Among 12 crystals that contain tin, one with a formation energy of -1.896 eV/atom, within 0.080 eV/atom, is sought. Candidates are calculated one at a time with PBEsol in VASP.

Known mean atomic mass of the candidates:

```json
[
  {"candidate": "Mg4SnSe3S2 (R-3m)", "mean atomic mass (u)": 51.7},
  {"candidate": "Sn5C3 (Pmm2)", "mean atomic mass (u)": 78.7},
  {"candidate": "SnSiO4 (F-43m)", "mean atomic mass (u)": 35.1},
  {"candidate": "SnPb2TeSe2 (I4/mmm)", "mean atomic mass (u)": 136.4},
  {"candidate": "Ag5PdSn2 (Pm)", "mean atomic mass (u)": 110.4},
  {"candidate": "Si2SnPbO8 (Cmmm)", "mean atomic mass (u)": 42.5},
  {"candidate": "Cu4Au3PdSn4 (Amm2)", "mean atomic mass (u)": 118.9},
  {"candidate": "TiSnO4 (R-3m)", "mean atomic mass (u)": 38.4},
  {"candidate": "SrSn2PbO6 (Fm-3m)", "mean atomic mass (u)": 62.8},
  {"candidate": "KLaSn2S6 (P4/mmm)", "mean atomic mass (u)": 60.8},
  {"candidate": "Ge4Sn (C2/m)", "mean atomic mass (u)": 81.8},
  {"candidate": "Sn2CO6 (C222)", "mean atomic mass (u)": 38.4}
]
```

In earlier results for crystals that contain tin, the formation energy is mostly higher where the mean atomic mass is higher. Candidates are chosen accordingly.

First candidate: Cu4Au3PdSn4, giving -0.171 eV/atom. Too high, hence a lower mean atomic mass. KLaSn2S6, at 60.8 u, gives -0.889 eV/atom. To bring the value down, TiSnO4 with a lower mean atomic mass (38.4 u) is calculated next: -2.206 eV/atom. A straight line through the last two results puts the target at a mean atomic mass of about 43.7 u. Of those left, Si2SnPbO8 comes nearest (42.5 u) and gives -1.913 eV/atom. The value falls inside the tolerance, so the search stops with this crystal.